The biaxial strain in the (001) plane at which Cu3Au (Cu3Au type) attains a prescribed mean nearest-neighbour distance

At which biaxial strain in the (001) plane does Cu3Au (Cu3Au type) reach a mean nearest-neighbour distance of 2.629 Å, within 0.001 Å? This is answered with PBE+D3(BJ) calculations in GPAW 26.7.0. Only the settings 0, +1.2, +2.4 and +3.6 % are available for calculation.

The search starts at 0 %, which gives 2.641 Å. A value that is too high at the end of the range leaves only one direction open. This was the case for the first run. The next run used +2.4 %. The calculation gave 2.629 Å. The target is met within the tolerance. The search ends with this run.